**The search for a given band gap among crystals of three elements**

Which of 10 crystals of three elements has a band gap of 6.342 eV, within a tolerance of 0.200 eV? To answer this, the band gap of individual candidates is calculated in turn with HSE06 in VASP. Structural relaxation had been carried out beforehand with PBEsol, and the resulting structures were used without further change.

For all candidates, the mean atomic mass is known in advance and is given below.

| candidate | structure | mean atomic mass (u) |
|---|---|---|
| HfTi3O8 | Immm | 37.5 |
| YScO3 | R32 | 36.4 |
| SiGe2Sn | P3m1 | 73.0 |
| ZnWO4 | P2/c | 52.2 |
| CsLiSe | P4/nmm | 72.9 |
| ZrSiTe | P4/nmm | 82.3 |
| CsLuS2 | P6_3/mmc | 93.0 |
| CaAuAs | P6_3mc | 104.0 |
| SrCaGe | Pnma | 66.8 |
| ScTlTe2 | P4/mmm | 126.1 |

For crystals of three elements, previous results suggest that the mean atomic mass and the band gap tend to move in opposite directions: those with a higher mean atomic mass mostly have a smaller band gap. This serves as a guide in the present search.

For CsLuS2, the first crystal considered, the band gap comes out as 3.064 eV. This value is too low, so a crystal with a lower mean atomic mass is considered next: ZnWO4, whose mean atomic mass is 52.2 u. It gives 4.309 eV. To raise the result, a candidate with a lower mean atomic mass is selected, namely YScO3 (36.4 u). It yields 6.232 eV. The result matches the target of 6.342 eV within the tolerance, so this crystal is identified as the one sought.